# Tuning the volume per atom of MnCoP (Pnma) by varying the share of Mn replaced by Fe

The task is to find the share of Mn replaced by Fe at which MnCoP (Pnma) has a volume per atom of 10.958 Å³, within 0.020 Å³. For this, calculations are made with SevenNet-l3i5 in SevenNet. Calculations can be run only at the following settings: 0, 25, 50, 75 and 100 %.

To begin with, a calculation is made at 100 %. It gives 10.815 Å³.

A value that is too low was found at the first setting, which lies at the edge of the available range. All remaining candidates are on one side of it. 50 % is therefore chosen, and the result is 11.044 Å³.

A straight line through the last two runs reaches the target at about 69 %. The nearest setting available is 75 %, where 10.949 Å³ is obtained.

The target is therefore met within the tolerance, and the search ends here after three runs.

In the following table, the runs are shown in the sequence in which they were made.

```
share replaced (%)  volume per atom (Å³)
100                               10.815
50                                11.044
75                                10.949
```